The target for MoTeSe (P6_3mc) is a band gap of 0.802 eV, within 0.070 eV. The setting to find is the number of layers, and rev-vdW-DF2 calculations in VASP are used for it. The choice is limited to 1, 2, 3 and 4 layers. Settings in between can't be run.

We start at 4 layers and get 0.000 eV.

Too low on the first run, at the edge of the range. Only one direction is left to search. With 2 layers, the result is 0.773 eV. Close enough to the target of 0.802 eV. The search ends after two runs.